### SiGe (Imm2): minimum optical phonon frequency against biaxial strain in the (001) plane

Which biaxial strain in the (001) plane brings the minimum optical phonon frequency of SiGe (Imm2) to 61.8 cm⁻¹? We accept results within 0.7 cm⁻¹. Each run is done with GPAW at the PBE level. Runs are only possible at -2, -1, 0, +1 and +2 %.

Starting point: 0 %. This gives 58.8 cm⁻¹.

The value is below the target. To find the direction, a second run is made at +1 %. The result is 61.7 cm⁻¹. This value is close enough to the target of 61.8 cm⁻¹. The search took two runs.